The aim is to find, among 14 crystals of two elements, one with a shear modulus of 14.7 GPa ± 1.0 GPa. Candidates are calculated one by one with PBE+D3(BJ) in GPAW.

The following table gives the volume per atom of every candidate. The values come from earlier calculations.

| candidate | volume per atom (Å³) |
|---|---|
| TiS3 (P2_1/m) | 17.7 |
| GeS2 (P4_2/nmc) | 22.0 |
| NbS2 (CdI2 type) | 18.2 |
| GaTe (P6_3mc) | 29.9 |
| NaGe3 (Cu3Au type) | 18.8 |
| GaSe (P6_3mc) | 24.6 |
| InAs (zinc blende) | 28.4 |
| HgSe (P3_221) | 25.7 |
| TiS2 (Pa-3) | 17.4 |
| CuBr (wurtzite) | 22.5 |
| BaCl2 (P-62m) | 29.0 |
| CdBr2 (R-3m) | 29.0 |
| GaS (P6_3/mmc) | 21.8 |
| InP (rock salt) | 20.4 |

Among crystals of two elements, earlier results link a larger volume per atom to a lower shear modulus in most cases. We use this to choose. The search begins with GeS2. The calculated shear modulus is 18.4 GPa. The value is above the target, so we pick a larger volume per atom. GaSe has 24.6 Å³ and gives 19.1 GPa. Contrary to the rule of thumb, the result for GaSe moved away from the target. The volume per atom is not the only factor here. We go on. To bring the value down, a crystal with a larger volume per atom is chosen. This is HgSe (25.7 Å³), which gives 15.4 GPa. This crystal matches the target. No further candidates are needed.